This section seeks the biaxial strain in the (110) plane at which InSnO4 (I-4m2) attains a density of 5.829 g/cm³, to within 0.007 g/cm³, using PBEsol as implemented in VASP 6.6.1. Calculations are available only at -3.6, -2.4, -1.2 and 0 %, so the answer can be given only in terms of these settings.

Starting at 0 %, the first run returns 5.694 g/cm³. The value obtained so far is too low, and since stretching a crystal usually lowers its density, the next run was placed at -1.2 %, which gave 5.736 g/cm³. A linear estimate from the two latest runs gives about -3.9 % for the target, and the nearest available setting, -3.6 %, produces 5.830 g/cm³. This lies within the tolerance of the target, and the search therefore ends here.